The target is a formation energy of −0.95 eV/atom, with a tolerance of 0.03 eV/atom, among 8 crystals of space group Cm. Each candidate is calculated separately with rev-vdW-DF2 in VASP 6.6.1.

The volume per atom of each candidate is already known from earlier calculations:

| candidate | volume per atom (Å³) |
|---|---|
| Mo2SeS3 | 18.5 |
| Cd2Si2As3I3 | 26.9 |
| WMoN3F3 | 15.6 |
| Ga2SeS | 23.2 |
| W4Se5O3 | 17.5 |
| Cd2Si2P3I3 | 25.0 |
| Cd2Si2Sb3I3 | 29.5 |
| InGeSbTe4 | 30.9 |

Among crystals of space group Cm, a larger volume per atom has mostly gone with a higher formation energy in earlier results, so the next candidate is chosen accordingly.

Starting with WMoN3F3, the calculated formation energy is −1.12 eV/atom.

The result is below the target, so I moved to a crystal with a larger volume per atom, namely W4Se5O3 at 17.5 Å³. It gives −1.03 eV/atom.

A straight line through the last two results puts the target at a volume per atom of about 19.2 Å³. Of the remaining candidates, Mo2SeS3 comes closest with 18.5 Å³, and it gives −0.95 eV/atom.

That result is within the tolerance of the target, so this is the crystal the search was after.